Finding the pressure that gives Al2SbP (R3m) a chosen minimum direct gap

The question here is at which pressure the minimum direct gap of Al2SbP (R3m) reaches 0.959 eV, within 0.010 eV. I answered it with r2SCAN calculations in the unnamed code. We were limited to runs at 0, 2, 4, 6 and 8 GPa.

The first calculation is at 6 GPa. The result is 1.093 eV. So far the value is too high. A single run cannot show the direction. The next run is at 8 GPa. It gives 1.144 eV. A linear estimate from the last two runs puts the target near 0.7 GPa. The closest setting I can use is 0 GPa. The result there is 0.886 eV. Following a straight line through the last two points, the target lies near 2.3 GPa. The next run is therefore at 2 GPa. It gives 0.965 eV. The target of 0.959 eV is met within the tolerance. The search took four runs.

Here are all the runs in the order they were carried out.

| pressure (GPa) | minimum direct gap (eV) |
|---|---|
| 6 | 1.093 |
| 8 | 1.144 |
| 0 | 0.886 |
| 2 | 0.965 |